The aim is a volume per atom of 13.6 Å³ for CaZrO3 (cubic perovskite), with a tolerance of 0.1 Å³. The required pressure is located by a series of optB88-vdW calculations in VASP. The settings considered here are restricted to 0, 1.5, 3 and 6 GPa.

At 0 GPa, a value of 14.0 Å³ is obtained.
It is known that pressure lowers the volume per atom. With the current value too high, the calculation was therefore repeated at 1.5 GPa, which yielded 13.9 Å³.
A straight line through the last two runs reaches the target at about 6.0 GPa. The nearest available setting, 6 GPa, gives 13.6 Å³.
The result is therefore sufficiently close to the target of 13.6 Å³, and no further runs were needed.